**The density of NiPt3Si2Ge2 (Pm) as a function of biaxial strain in the (100) plane**

The question for NiPt3Si2Ge2 (Pm) is at which biaxial strain in the (100) plane its density reaches 11.471 g/cm³, within 0.020 g/cm³. We answer it with PBEsol calculations in VASP. The calculations can only be run at the following settings: 0, +1, +2 and +3 %.

At +1 %, the starting point, the result is 11.695 g/cm³.
Our current result is too high. We know from physics that stretching a crystal usually lowers its density. This points to +2 % as the next setting, and the calculation gives 11.581 g/cm³.
The linear estimate from the last two runs is about +3.0 %. The nearest available setting is +3 %, and there the value is 11.470 g/cm³.
Since this lies within the tolerance, no further runs are needed. In total the search took three runs.